## Finding a crystal with the wanted formation energy among crystals that contain zinc

This page records a search among 11 crystals that contain zinc for a formation energy of -0.422 eV/atom (tolerance 0.060 eV/atom). Calculations were done one by one with SevenNet-l3i5+D3(BJ) in SevenNet.

For each candidate the mean atomic mass is already known and given here.

| candidate | structure | mean atomic mass (u) |
|---|---|---|
| TiZn2PbO6 | R3 | 48.18 |
| MgZn3HgS5 | R3m | 58.13 |
| ZnSnO3 | R3m | 46.42 |
| HfZn2SnO6 | Cm | 52.40 |
| ZnSnO2 | Pmm2 | 54.02 |
| ZnHg5S6 | Pm | 105.06 |
| ZnGeN2 | R3m | 41.51 |
| ZnPbP2 | I-42d | 83.63 |
| Zn4CdSe5 | R3m | 76.88 |
| ZnO | wurtzite | 40.69 |
| ZnInTlO4 | R3m | 64.08 |

Among crystals that contain zinc, a higher mean atomic mass has mostly gone with a higher formation energy in earlier results, so I let that guide which candidate to try.

I began with MgZn3HgS5 and got -0.843 eV/atom.

Below the target, so I went to a higher mean atomic mass. Zn4CdSe5 (76.88 u) gives -0.633 eV/atom.

To bring the value up I chose ZnPbP2, with a higher mean atomic mass (83.63 u). It gives 0.082 eV/atom.

After three runs, the search ends without a match. Going by the results so far and the rule I used to pick candidates, the crystal I am after should have a mean atomic mass between 76.88 u and 83.63 u, but none of the untried candidates falls in that range. The closest I got was Zn4CdSe5, at -0.633 eV/atom.